Which of these 9 germanium-doped crystals has a substitution energy of 0.87 eV, within 0.02 eV? The substitution energy is calculated with SevenNet-0 in SevenNet, one candidate at a time.

The table below lists the distance to the site's neighbours of each candidate, taken from earlier calculations.

| candidate | crystal structure | defect | mean distance to neighbours (Å) |
|---|---|---|---|
| Al2O3 | R-3c | Ge-doped, cell of 40 atoms | 1.98 |
| Sc2InN3 | P-3m1 | Ge-doped, +3% biaxial strain in the (0001) plane, cell of 24 atoms | 2.29 |
| BAs | – | Ge-doped, sheet, cell of 32 atoms | 2.53 |
| Al4InSb5 | R3m | Ge-doped, cell of 30 atoms | 2.51 |
| HfTiW2Si4 | Pm | Ge-doped, cell of 32 atoms | 2.68 |
| SrHfSb2 | R-3m | Ge-doped, cell of 28 atoms | 2.90 |
| TaAs | I4_1md | Ge-doped, cell of 36 atoms | 2.64 |
| InAs | wurtzite | Ge-doped, cell of 36 atoms | 2.55 |
| Ga7AsP6 | Imm2 | Ge-doped, cell of 28 atoms | 2.41 |

The choice here is guided by earlier results for germanium-doped crystals, where a larger distance to the site's neighbours has mostly come with a lower substitution energy.

First up is Ge-doped Al4InSb5, with a result of 0.40 eV. That is too low, so the next candidate has a smaller distance to the site's neighbours: Ge-doped Ga7AsP6, with 2.41 Å. It gives 0.76 eV. A linear estimate based on the last two results gives a distance to the site's neighbours of about 2.38 Å. Since Ge-doped Sc2InN3 is nearest among those left, at 2.29 Å, it is calculated next and gives 0.87 eV. This is the crystal that was being looked for, so the search ends here.